The question is which biaxial strain in the (001) plane brings the density of PtRu3 (Imm2) to 14.369 g/cm³ within 0.020 g/cm³. It is answered by runs with PBE in SIESTA 5.4.2. Runs are possible only at 0, +0.75, +1.5 and +2.25 %.

A first calculation at 0 % yields 14.515 g/cm³. So far the value is too high. It is known that stretching a crystal usually lowers its density. This points to +1.5 % as the next setting. The result is 14.240 g/cm³. Joined by a straight line, the last two runs reach the target at about +0.80 %. So the next run is at +0.75 %, the nearest setting available. It gives 14.377 g/cm³. This is within the tolerance of the target. The search ends with three runs in total.